Sought is a crystal among 11 films that contain phosphorus whose ionisation energy is 5.461 eV (within 0.020 eV). Candidates are calculated one after the other with r2SCAN+D3(BJ), using VASP 6.6.1. Prior to these calculations, the structures were relaxed with PBEsol.

The band gap of each candidate, known from earlier calculations, is listed in the table below.

| candidate | crystal structure | film | band gap (eV) |
|---|---|---|---|
| Al2SbP(11-20) | P3m1 | 8.2 Å | 1.49 |
| Cd4SbPCl2(11-20) | – | 9 Å, Sb at the surface | 1.08 |
| In3SbP2(100) | Imm2 | 8.6 Å | 1.39 |
| Ga3AsP2(110) | Cmc2_1 | 11.4 Å | 1.61 |
| Ag3SnP7(010) | P2_1/m | 16.5 Å | 0.34 |
| Sr2PH(11-20) | P3m1 | 8.8 Å | 1.61 |
| Cd4AsPCl2(11-20) | – | 9 Å, As at the surface | 1.18 |
| AlInAsP(11-20) | P3m1 | 8.2 Å | 1.98 |
| Al2InAsP2(100) | Imm2 | 8.0 Å | 1.61 |
| InP(110) | – | 8 Å, P at the surface | 1.60 |
| Ga3AsPN(010) | Cm | 7.3 Å | 1.89 |

For films that contain phosphorus, earlier results indicate that the ionisation energy is mostly higher when the band gap is larger. This trend was applied when selecting candidates. The search is started with Al2SbP(11-20). Its ionisation energy is found to be 5.331 eV. The result is below the target. Ga3AsP2(110), whose band gap is larger (1.61 eV), is calculated next, and 5.458 eV is obtained. This crystal is therefore the one that was sought, and the search ends after two runs.